Tuning the elastic constant C33 of Zr (hcp) through the pressure

Using PBEsol in VASP 6.6.1, we seek the pressure for which the elastic constant C33 of Zr (hcp) comes to 193 GPa, allowing a tolerance of 1 GPa. Only the settings 0, 1.5, 3 and 4.5 GPa were available for the calculations, and any answer must be drawn from them.

A first calculation at 0 GPa gives 173 GPa. With the first run at a limit of the range and its value too low, the search could move in one direction only. It turned next to 1.5 GPa, and the result was 180 GPa.

From the last two runs, a linear estimate puts the target at roughly 4.3 GPa. At 4.5 GPa, the closest setting available, the result is 193 GPa. The value is therefore acceptable, and the search concludes after three runs in total.